The task was to find, among 10 crystals that contain aluminium, one whose minimum optical phonon frequency was 56 cm⁻¹ within 5 cm⁻¹. Candidates were calculated one at a time with PBE+D3 in SIESTA. Earlier calculations had given the bulk modulus for every candidate, as listed below.

```
candidate          bulk modulus (GPa)
Al3As2P (Imm2)                   75.4
AlGaSbP (P3m1)                   62.8
Al5As3P2 (R3m)                   75.8
AlGa2InSb4 (P3m1)                46.8
AlN (wurtzite)                  194.4
Al2AsP (R3m)                     75.8
Al2GaIn2Sb5 (R3m)                47.1
Al2PN (R3m)                     113.0
AlGaIn2Sb4 (Cm)                  45.9
AlGaSbAs (P3m1)                  58.4
```

Among crystals that contain aluminium, earlier results had shown that the minimum optical phonon frequency was mostly higher where the bulk modulus was higher. We used this to pick candidates. For the first candidate, Al2GaIn2Sb5, the minimum optical phonon frequency came out as 28 cm⁻¹. The value fell short of the target, so we moved to a higher bulk modulus and took AlGaSbP (62.8 GPa), which gave 60 cm⁻¹. This was the crystal being looked for, and the search ended there.